This memo tracks a search over 10 crystals of space group P-6m2. Target Fermi velocity: 4.8 ×10⁵ m/s, within 0.1 ×10⁵ m/s. Runs use WC in FLEUR, one crystal at a time. Structures were not relaxed in these runs. They had been relaxed earlier with PBEsol.

Candidates and their known mean atomic mass:

| candidate | mean atomic mass (u) |
|---|---|
| NbAlC2 | 35.98 |
| Fe2GeP | 53.82 |
| NiCu3 | 62.33 |
| Al3Rh | 45.96 |
| ZrTiN2 | 41.78 |
| Co3Cu | 60.09 |
| CoCu3 | 62.39 |
| AgAu2Sn | 155.13 |
| NbVC2 | 41.97 |
| TaNbN2 | 75.47 |

Guide for the choice: among crystals of space group P-6m2, a higher mean atomic mass has mostly come with a higher Fermi velocity in earlier results.

We start with Fe2GeP. Result: 2.2 ×10⁵ m/s. Too low. We choose AgAu2Sn, with a higher mean atomic mass of 155.13 u. It gives 7.6 ×10⁵ m/s. Too high. Next is a crystal with a lower mean atomic mass: TaNbN2, at 75.47 u. It gives 4.6 ×10⁵ m/s. The search ends here without a match. The expected mean atomic mass lies between 75.47 u and 155.13 u. This follows from the data collected and the rule used to pick candidates. The untried candidates all lie outside this range. TaNbN2 came closest, with 4.6 ×10⁵ m/s.